At which biaxial strain in the (001) plane the volume per atom of Sc2Si2O7 (C2/m) reaches 11.618 Å³, within 0.020 Å³, is determined below by a series of PET-MAD-S 1.6 calculations in UPET 0.3.1. The available runs are restricted to the settings 0, +1, +2 and +3 %.

The initial run is made at +2 % and gives 11.745 Å³.

As the current value is too high and stretching a crystal usually gives it more volume, the search moves to +1 %. The result there is 11.632 Å³. The value is within the tolerance of the target, so the search stops here, after two runs in total.